## A search of crystals of three elements for a given band gap

Calculations with RPBE in GPAW 26.7.0 are used to search 13 crystals of three elements for one with a band gap of 1.041 eV, within 0.100 eV. Only one candidate is calculated at a time. The crystal structures had been relaxed with PBE before these calculations were made.

The following table gives the known mean atomic mass of every candidate.

| candidate | mean atomic mass (u) |
|---|---|
| ZnCdTe2 (R-3m) | 108 |
| Pt6SiGe3 (C2/m) | 142 |
| Zr3Sn3N8 (R3) | 53 |
| Cd4Te3S (P-4m2) | 108 |
| PdPtSi2 (Pmn2_1) | 89 |
| Ni4Si3Ge (Pm) | 49 |
| Mg2BiCl (R3m) | 73 |
| SiGeO4 (P2_1) | 27 |
| Ga2AsN (P3m1) | 57 |
| ZrSiC2 (P6_3mc) | 36 |
| GaAlAs2 (R3m) | 62 |
| ScAlN2 (I4_1/amd) | 25 |
| AlGaO3 (Cm) | 29 |

Earlier results for crystals of three elements show that those with a higher mean atomic mass mostly have a smaller band gap. This is used to guide the choice of the next candidate.

1. AlGaO3 is calculated first. The result is 3.098 eV.
2. The value lies above the target. A candidate with a higher mean atomic mass is therefore needed, and PdPtSi2, with 89 u, is calculated, giving 0.000 eV.
3. Drawing a straight line through the two most recent results places the target near a mean atomic mass of 69 u. The candidate closest to this is Mg2BiCl (73 u), which yields 0.000 eV.
4. Since the result falls short of the target, the next candidate should have a lower mean atomic mass. Zr3Sn3N8 is chosen (53 u), and 1.046 eV is obtained.

This result is within the tolerance of the target, so the search among the crystals is complete.